The question for this part of the work was which of 10 crystals that contain nitrogen reaches an effective electron mass of 0.57 mₑ, within 0.01 mₑ. We answered it with LDA calculations in VASP, one candidate after another.

Earlier calculations have already given the band gap for every candidate, and these values are collected in the following table.

| candidate | band gap (eV) |
|---|---|
| Al5GaN6 (P4/mmm) | 2.758 |
| Y2Sc2InN5 (C2/m) | 0.585 |
| Sc2AlGa2N5 (R3m) | 0.616 |
| Li5InTeN2 (P4/mmm) | 0.523 |
| Si9Ge3N16 (P1) | 4.072 |
| MgSiN2 (I-42d) | 3.368 |
| Al2GaIn3N6 (P31m) | 0.900 |
| AlB5N6 (Cm) | 4.406 |
| ScAlN2 (Cm) | 1.175 |
| GaNO4 (P3_121) | 4.037 |

Earlier results for crystals that contain nitrogen show that those with a larger band gap mostly also have a larger effective electron mass, and this was used to guide the choice of candidates. The search opened with Al5GaN6, which gave 0.51 mₑ. This is too low, so we turned next to a crystal with a larger band gap, namely MgSiN2, whose band gap is 3.368 eV. It gave 0.42 mₑ. The value for MgSiN2 went the wrong way, contrary to the rule we had assumed, so other influences besides the band gap must play a part. We kept searching. With the value below the target, we moved to AlB5N6, whose band gap of 4.406 eV is larger, and found 0.57 mₑ. That matches the target of 0.57 mₑ, and the search was complete.